## Matching the minimum optical phonon frequency to a target across crystals with the Heusler structure

Task: among 10 crystals with the Heusler structure, find one with a minimum optical phonon frequency of 163.1 cm⁻¹ ± 3.0 cm⁻¹. Each candidate is calculated separately with LDA in GPAW.

The mean nearest-neighbour distance of each candidate is known from earlier calculations:

\begin{tabular}{lr}
\hline
candidate & mean nearest-neighbour distance (Å) \\
\hline
NaLi2P & 2.6513 \\
YAg2Sn & 2.9559 \\
AlGaNi2 & 2.4600 \\
TiGaNi2 & 2.4923 \\
ScAlPd2 & 2.7050 \\
ScGaPd2 & 2.6986 \\
TiTaCu2 & 2.6220 \\
TiCu2Pt & 2.5584 \\
ScInPd2 & 2.7775 \\
AlNi2Ag & 2.5139 \\
\hline
\end{tabular}

In earlier results for crystals with the Heusler structure, mean nearest-neighbour distances and minimum optical phonon frequencies mostly move in opposite directions: a larger mean nearest-neighbour distance, a lower minimum optical phonon frequency. The selection follows this trend.

First run: ScInPd2, giving 100.0 cm⁻¹.

The result is below the target. We move to a smaller mean nearest-neighbour distance and take AlNi2Ag (2.5139 Å), which gives 177.2 cm⁻¹.

The linear estimate is a mean nearest-neighbour distance of about 2.5620 Å. Of the remaining candidates, TiCu2Pt comes closest with 2.5584 Å, and it gives 163.5 cm⁻¹.

It meets the target 163.1 cm⁻¹, and the search ends with this crystal.